At which biaxial strain in the (10-10) plane does the minimum direct gap of SiC (wurtzite) come to 3.72 eV, within 0.01 eV? Calculations with PBEsol, run in Quantum ESPRESSO 7.5, are used to find out. Calculations are available only at 0, +1.5, +3 and +4.5 %.

A first run at 0 % yields 3.86 eV.

A value above the target from the first run, taken at an end of the range, leaves only one direction open. Next in that direction is +1.5 %, with a result of 3.80 eV.

A linear estimate from the last two runs puts the target at roughly +3.5 %. The closest setting available is +3 %, and it gives 3.74 eV.

The last step went the right way but not far enough, so the next run is at +4.5 %. It gives 3.68 eV.

The search stops here with no setting inside the tolerance. Between the neighbouring settings +3 % and +4.5 % the result passes 3.72 eV, and a straight line through the two results reaches it at roughly +3.5 %. The closest actual result is that of +3 %, 3.74 eV.

The table below gives every run, in chronological order.

```
strain (%)  minimum direct gap (eV)
0                              3.86
1.5                            3.80
3                              3.74
4.5                            3.68
```